**SiC (R3m): finding the strain along [1-100] under uniaxial stress that gives a target band gap**

To find the strain along [1-100] under uniaxial stress at which SiC (R3m) has a band gap of 1.38 eV, within 0.02 eV, a series of PBEsol calculations was run in VASP 6.6.1. Runs can be performed at 0, +1.5, +3 and +4.5 %, and at no settings in between.

Starting from 0 %, the first result is 1.74 eV. The opening run sat at one end of the available settings, and the value it produced was too high. The remaining candidates all lie on one side, so +1.5 % comes next. Its result is 1.63 eV. A linear estimate from the last two results places the target near +4.9 %, so the next run is at +4.5 %, the closest available setting. It yields 1.39 eV. The result lies within the tolerance, and the search is complete after three runs.

Each run mentioned above appears in the table that follows, in the order in which it was performed.

| strain (%) | band gap (eV) |
|---|---|
| 0 | 1.74 |
| 1.5 | 1.63 |
| 4.5 | 1.39 |